**Which of the crystals of three elements has the density we want?**

The search here runs through 12 crystals of three elements, looking for a density of 4.8 g/cm³ within 0.2 g/cm³. Each candidate is calculated in turn with PBEsol, using Quantum ESPRESSO. The mean atomic mass of every candidate is already known and is listed below.

```
candidate  structure  mean atomic mass (u)
Al4CoCu         C2/m                    38
Zr3N2O3         Cmcm                    44
AlGaS3            Cm                    39
NaBiS2          R-3m                    74
Y2Sc3N5         C2/m                    38
Cd2CuO3         Immm                    56
In3IBr2        P-6m2                   105
NaCrS2          R-3m                    35
InNiAu2         Pmmm                   142
LaFe2Ge2      I4/mmm                    79
Na2PtH4       I4/mmm                    35
Al2CuAg         P2/m                    56
```

Previous results offer a hint for crystals of three elements: where the mean atomic mass is higher, the density is mostly higher too.

First up is Na2PtH4, with a result of 4.5 g/cm³.

Since the value is below the target, Al4CoCu follows, its mean atomic mass of 38 u being higher. It returns 4.8 g/cm³.

That matches the target of 4.8 g/cm³, so this crystal is the one sought.